Shear modulus across crystals of the CsCl type: finding a match to the target

Here 12 crystals of the CsCl type are screened for a shear modulus of 104.7 GPa, with a tolerance of 3.0 GPa, by calculating one candidate after the other with PBE in VASP 6.6.1. The candidates and their volumes per atom, as obtained in earlier calculations, are as follows:

| candidate | volume per atom (Å³) |
|---|---|
| AlNi | 12.111 |
| MnCo | 11.610 |
| YZn | 22.932 |
| VMn | 11.846 |
| ZnPb | 24.527 |
| HfMn | 15.856 |
| ScGa | 18.945 |
| BePd | 11.318 |
| MnRu | 13.380 |
| AlFe | 11.867 |
| MnAu | 16.361 |
| CuRh | 13.206 |

Since earlier results for crystals of the CsCl type show that a larger volume per atom mostly comes with a lower shear modulus, that relation is used to decide which candidate to try.

1. For the first candidate, YZn, the calculated shear modulus is 33.0 GPa.
2. Being too low, this calls for a candidate with a volume per atom that is smaller. MnRu, at 13.380 Å³, gives 106.3 GPa.

Since this meets the target value 104.7 GPa, the search is finished.